Which of 12 films that contain oxygen has an electron affinity of 5.3 eV, within 0.1 eV? We calculate the electron affinity for one candidate at a time, with PBEsol in Quantum ESPRESSO 7.5. We already know the mean nearest-neighbour distance of every candidate from earlier calculations. Here they are.

```
candidate         crystal structure    film  mean nearest-neighbour distance (Å)
ScInO3(11-20)                  P3m1  11.8 Å                               2.0703
Ca4SbAsO(100)                  I4mm   9.1 Å                               2.5438
NaScO2(11-20)                  R-3m   4.7 Å                               2.1080
MgO(110)                  rock salt  11.9 Å                               2.0529
LaGaO3(100)                    Pnma  11.0 Å                               2.0341
MgZn2CdO4(11-20)               P3m1   6.6 Å                               1.9363
Ti3Zn2O8(0001)                 R-3m  14.1 Å                               1.9316
SiGeO4(010)                  P2_1/c   4.3 Å                               1.7406
BaTaSbO6(11-20)                P312   5.4 Å                               1.9758
TiSiO4(001)                    P2/c   4.5 Å                               1.7619
La2ScAlO6(11-20)                R-3   5.6 Å                               1.9786
CaLaAlO4(100)                  I4mm   5.6 Å                               2.0123
```

We draw on earlier results for films that contain oxygen. In these, a larger mean nearest-neighbour distance mostly means a smaller electron affinity. That steers the choice.

Candidate one is ScInO3(11-20). The calculation gives 3.1 eV. This is too low. So we pick a crystal with a smaller mean nearest-neighbour distance: SiGeO4(010), with 1.7406 Å. It gives 5.5 eV. The last two results give a linear estimate: a mean nearest-neighbour distance of about 1.7681 Å. We take TiSiO4(001), at 1.7619 Å, as the nearest remaining candidate. It gives 4.4 eV. The search ends here without a match. The results so far and the search rule place the wanted mean nearest-neighbour distance between 1.7406 Å and 1.7619 Å. No untried candidate falls in that range. The closest result is that of SiGeO4(010), with 5.5 eV.